Among 14 crystals that contain selenium, you look for a band gap of 0.97 eV, with a tolerance of 0.09 eV. The calculations run one by one in VASP with B3LYP. You start from structures that were already relaxed with PBE.

Here is the known mean atomic mass of each candidate.

| candidate | mean atomic mass (u) |
|---|---|
| ZrTiSe4 (P2_1/m) | 75.8 |
| ZnSe (zinc blende) | 72.2 |
| Hg4SeS3 (P3m1) | 122.2 |
| Mg4Te3Se (Cm) | 69.9 |
| VCu3SeS3 (R3m) | 52.1 |
| Sc2SeO2 (I4/mmm) | 40.2 |
| GaCuSeS (I2_12_12_1) | 61.1 |
| KNaSe (half-Heusler) | 47.0 |
| Bi2SeO2 (I4/mmm) | 105.8 |
| Cd3TeSeS (P3m1) | 96.0 |
| ZrPbSeO2 (P4/mmm) | 81.9 |
| ZnHgSe2 (P6_3mc) | 106.0 |
| ScBiSeO2 (Cmcm) | 73.0 |
| Zn4SeS3 (P3m1) | 54.6 |

Earlier results for crystals that contain selenium show that a higher mean atomic mass mostly goes with a smaller band gap. We use this to choose the next candidate.

ZrTiSe4 comes first, with a band gap of 1.56 eV. That is too high, so the next candidate has a higher mean atomic mass: Cd3TeSeS, with 96.0 u. It gives 1.09 eV. A straight line through the last two results puts the target at a mean atomic mass of about 101.2 u. Of the candidates left, Bi2SeO2 comes nearest with 105.8 u, and it gives 1.53 eV. The rule of thumb fails for Bi2SeO2, whose result lies further from the target. Other factors besides the mean atomic mass matter, and the search continues. Since the value exceeds the target, Hg4SeS3 comes next, with a higher mean atomic mass of 122.2 u. It gives 0.44 eV. Joining the last two results by a straight line, you expect the target at a mean atomic mass of about 114.2 u. You pick ZnHgSe2, at 106.0 u, and get 0.93 eV. The value is close enough to 0.97 eV, so this crystal is the answer.